# Matching a wanted mean nearest-neighbour distance within crystals that contain platinum

PBEsol calculations in VASP 6.6.1, one candidate at a time, seek a mean nearest-neighbour distance of 2.640 Å (within 0.020 Å) among 15 crystals that contain platinum. The candidates, with their known mean atomic mass:

```
candidate,structure,mean atomic mass (u)
Ni3Pd2Pt3,Pmmm,121.8
Al2CuPt2,P3m1,101.5
Ag3Pt3Si2,Pmmm,120.6
InPt5Si,P4/mmm,159.8
Fe2NiPt2,I4mm,112.1
Co6PtRuC2,P4/mmm,67.4
Pt4SeS3,Pm-3m,119.4
TiAlCuPt,P4mm,83.4
NiPtSi,half-Heusler,94.0
Pt3SnTe2Se3S3,Pm,107.7
InPt5Pb,P4/mmm,185.3
BaSrPt2O6,P-6m2,71.1
AlCoNiPt,Pmm2,84.9
Al3NiPtRh,Amm2,72.9
MnFe2Ni2Pt3,Cmmm,108.7
```

For crystals that contain platinum, earlier results link a higher mean atomic mass mostly to a larger mean nearest-neighbour distance. The search uses this to choose candidates. The search starts with NiPtSi, whose mean nearest-neighbour distance comes out as 2.374 Å. To bring the value up, InPt5Si with a higher mean atomic mass (159.8 u) is calculated next: 2.542 Å. Since the value is too low, the search moves to a higher mean atomic mass: InPt5Pb (185.3 u), giving 2.797 Å. Search ended without a match after three runs. From the results and the search rule, the wanted crystal should have a mean atomic mass between 159.8 u and 185.3 u, but no untried candidate falls in that range. Closest result: InPt5Si, at 2.542 Å.